**Finding the biaxial strain in the (001) plane at which TlAuSe2 (I-4m2) has the desired Fermi velocity**

For TlAuSe2 (I-4m2), the biaxial strain in the (001) plane is sought at which the Fermi velocity equals 3.77 ×10⁵ m/s to within 0.01 ×10⁵ m/s. The calculations use optB88-vdW in CP2K. The runs are restricted to the settings -1, -0.5, 0, +0.5 and +1 %. Intermediate values cannot be computed.

At -0.5 %, the first calculation yields 3.72 ×10⁵ m/s.

Since the result lies below the target and the direction is not yet known, a second run is made at 0 %, giving 3.68 ×10⁵ m/s.

The last two runs, joined by a straight line, point to about -1.12 %. At -1 %, the nearest setting available, the result is 3.76 ×10⁵ m/s.

This agrees with the target of 3.77 ×10⁵ m/s within the tolerance. The search stops.